Searching crystals that contain gallium for a wanted formation energy

Here we ask which of 12 crystals that contain gallium comes within 0.03 eV/atom of a formation energy of -0.64 eV/atom. Calculations with LDA in CP2K 2026.2 are run for one candidate after another.

For each candidate, the volume per atom is already known from earlier calculations. The values are collected in the following table.

| candidate | volume per atom (Å³) |
|---|---|
| Ga3AsP2 (Imm2) | 20.502 |
| Ga4AsN3 (Cm) | 13.617 |
| ScAlGa2In2N6 (P1) | 12.668 |
| Al2GaIn3P6 (P3m1) | 22.357 |
| GaGe2BiTe5 (P3m1) | 27.516 |
| Al3GaAs2P2 (Fmm2) | 21.082 |
| AlGa2InAs4 (Cm) | 23.521 |
| Ga2Te2Se (R-3m) | 23.864 |
| AlGa2InPN3 (Pm) | 13.921 |
| GaIn3As2P2 (Pmm2) | 24.813 |
| AlGa4In3N8 (Pm) | 12.530 |
| AlGaO3 (R3) | 9.310 |

Earlier results for crystals that contain gallium show that those with a larger volume per atom mostly have a higher formation energy as well. We use this to guide the choice among the candidates.

The first candidate is Ga4AsN3, and its formation energy comes out at -0.39 eV/atom. We are too high, which points to a crystal with a smaller volume per atom. With 12.530 Å³, AlGa4In3N8 fits, and it gives -0.64 eV/atom. With that, this crystal meets the target of -0.64 eV/atom, and no further candidates need checking.